Pressure as a control on the volume per atom of AlN (wurtzite)

Calculations with r2SCAN in VASP serve to locate the pressure at which AlN (wurtzite) reaches a volume per atom of 10.24 Å³, within 0.01 Å³. The available settings were limited to 0, 1.5, 3, 4.5 and 6 GPa.

With the setting at 0 GPa, the first result is 10.38 Å³. With the value too high, the choice of the next setting follows from the fact that pressure lowers the volume per atom. It is 1.5 GPa, with a result of 10.31 Å³. Linear estimation from the last two runs gives about 3.0 GPa. At 3 GPa, the closest setting available, the result is 10.24 Å³. With this value inside the tolerance, the search stops after three runs.

All runs described above are listed below in the order in which they were made.

| pressure (GPa) | volume per atom (Å³) |
|---|---|
| 0 | 10.38 |
| 1.5 | 10.31 |
| 3 | 10.24 |